Finding a target formation energy among crystals that contain bismuth

Among 12 crystals that contain bismuth, I searched for the one whose formation energy is -1.975 eV/atom, with a tolerance of 0.090 eV/atom. I calculated the formation energy for each candidate in turn using PBE in Quantum ESPRESSO 7.5.

For each candidate, the mean nearest-neighbour distance is known from earlier calculations, as shown in the following table.

| candidate | structure | mean nearest-neighbour distance (Å) |
|---|---|---|
| GaBBi2 | P3m1 | 2.5065 |
| VAlBi | P3_112 | 2.8221 |
| LaGa2BiO6 | P4/mmm | 2.1136 |
| Pb2BiPS6 | C2/m | 2.4723 |
| BiSbS3 | Immm | 2.6492 |
| GeBi2Te3Se | Imm2 | 2.8434 |
| CaMg2Bi2 | P-3m1 | 3.0222 |
| NaTi2BiO6 | P4/mmm | 2.0950 |
| Zr3BiN | Cmcm | 2.4387 |
| AlBiAsP | P3m1 | 2.5368 |
| AlBiO3 | R3c | 1.9846 |
| CaZrBi2 | R-3m | 3.0718 |

Among crystals that contain bismuth, a larger mean nearest-neighbour distance mostly goes with a higher formation energy, according to earlier results. This helped me decide which candidate to try.

My first calculation was for BiSbS3, with a result of -0.003 eV/atom. Since the result was above the target, I moved to a smaller mean nearest-neighbour distance and tried NaTi2BiO6 (2.0950 Å), which gave -2.371 eV/atom. A straight line through the last two results puts the target at a mean nearest-neighbour distance of about 2.1877 Å. Of the candidates left, LaGa2BiO6 (2.1136 Å) comes nearest, and it gave -1.929 eV/atom. This crystal is the one I was looking for, so the search ended there.